At which biaxial strain in the (0001) plane does Cd2SeS (P3m1) have a minimum direct gap of 2.03 eV? A deviation of up to 0.01 eV is accepted. The search uses PBE0 calculations run in PySCF 2.15.1. The calculations used structures relaxed earlier with PBE. Only the settings -3.6, -2.4, -1.2 and 0 % are available for runs.

The first run is made at -1.2 %. It gives 2.08 eV.

The value is too high. A single run cannot show the direction. So a second run is made at 0 %, giving 2.10 eV.

The last two results define a straight line. It meets the target near -4.2 %. The next run is at -3.6 %, the nearest available setting, and gives 1.97 eV.

A straight line through the last two runs reaches the target at about -1.9 %. The nearest available setting is -2.4 %. It gives 2.04 eV.

This value is within the tolerance around the target of 2.03 eV. The search is complete after four runs.